Screening crystals of space group Pmc2_1 for a chosen mean nearest-neighbour distance

Our task is to find, among 11 crystals of space group Pmc2_1, a crystal with a mean nearest-neighbour distance of 2.3531 Å, within 0.0200 Å. Each candidate is calculated in turn with PET-OMat-S, using UPET 0.3.1. For each candidate the mean atomic mass is already known, as the following table shows.

| candidate | mean atomic mass (u) |
|---|---|
| CoNiB2 | 34.8 |
| Fe2TeC | 62.8 |
| NiPdSiGe | 66.5 |
| GaNi2As | 65.5 |
| HfPtSi2 | 107.4 |
| PdPtGe2 | 111.7 |
| NiIrSiGe | 87.9 |
| TiPtGe2 | 97.1 |
| CdPbTe2 | 143.7 |
| Zn2TeSe | 84.3 |
| HfTiSi2 | 70.6 |

Earlier results for crystals of space group Pmc2_1 show that those with a higher mean atomic mass mostly have a larger mean nearest-neighbour distance, and this guides our choice among the candidates.

1. Beginning with NiPdSiGe, we find a mean nearest-neighbour distance of 2.3806 Å.
2. Since the result is too high, Fe2TeC comes next. Its mean atomic mass of 62.8 u is lower. The calculation gives 2.0233 Å.
3. To raise the result, a candidate with a higher mean atomic mass is selected: GaNi2As (65.5 u), giving 2.3585 Å.

With this result inside the tolerance, we have found the crystal we were looking for.